This search addresses the biaxial strain in the (001) plane at which CoNi2PtSi4 (Pm) attains a mean nearest-neighbour distance of 2.2825 Å (tolerance 0.0020 Å), using VASP at the LDA level. No settings other than -1.2, 0, +1.2 and +2.4 % were available for the calculations.

The search is started at 0 %, where 2.2778 Å is obtained. The value obtained so far was too low. Since stretching a crystal usually moves its atoms apart, the search was moved to +1.2 %, where 2.2856 Å was obtained. No setting meets the tolerance. The neighbouring settings 0 % and +1.2 % give results either side of the target of 2.2825 Å, but neither lies close enough. The nearer is +1.2 %, with 2.2856 Å, and a straight line between the two results reaches 2.2825 Å at about +0.7 %.